A survey of crystals that contain iron in pursuit of a target product of resistivity and mean free path

One at a time, 9 crystals that contain iron are examined with PBEsol in GPAW 26.7.0 to find a crystal whose product of resistivity and mean free path comes to 7.43 ×10⁻¹⁶ Ω m², within 0.07 ×10⁻¹⁶ Ω m². The following table gives the volume per atom for every candidate, taken from earlier calculations.

\begin{tabular}{lr}
\hline
candidate & volume per atom (Å³) \\
\hline
FeW (CsCl type) & 13.26 \\
FePt (P4/mmm) & 13.50 \\
FeRh (CsCl type) & 13.15 \\
FeCo (CsCl type) & 11.11 \\
FeB (Cmcm) & 7.84 \\
LaFeGe3 (I4mm) & 18.35 \\
AlFe (CsCl type) & 11.64 \\
FeAg (P4/mmm) & 14.29 \\
FeRu (WC type) & 11.80 \\
\hline
\end{tabular}

In crystals that contain iron, as earlier calculations show, a larger volume per atom mostly coincides with a larger product of resistivity and mean free path. The search takes this tendency as its guide. For FeB, the first crystal examined, the result is 6.81 ×10⁻¹⁶ Ω m². With the value below the target, FeCo is chosen for its larger volume per atom of 11.11 Å³. Its result is 7.37 ×10⁻¹⁶ Ω m². This is the crystal the search was meant to find, and it took two runs to reach it.